Electron affinity as a selection criterion within sheets that contain germanium

Among 8 sheets that contain germanium, which has an electron affinity of 4.224 eV, within 0.060 eV? To find out, we calculated the electron affinity of one candidate at a time with LDA in SIESTA. We did not relax the structures again. They had already been relaxed with PBE+D3(BJ). For each candidate, the band gap is already known from earlier calculations, as listed below.

| candidate | form | band gap (eV) |
|---|---|---|
| GeP | 3 layers | 0.516 |
| CrGeTe3 | 2 layers | 0.217 |
| GeSn3Se7S | single layer | 0.436 |
| GePbAs2 | 2 layers | 0.147 |
| GeSn2Se6 | 3 layers | 0.315 |
| SiGe5P6 | single layer | 1.615 |
| SiGe2P3 | 2 layers | 0.796 |
| GaGeTe | single layer | 0.836 |

For sheets that contain germanium, earlier results indicate that the electron affinity is mostly smaller where the band gap is larger. The choice of candidates follows this trend.

The first candidate is GeSn3Se7S, whose electron affinity comes out as 5.670 eV. The value lies above the target. A crystal with a larger band gap is therefore next: SiGe5P6, whose band gap is 1.615 eV. It gives 4.183 eV. With this result, the crystal is identified after two runs.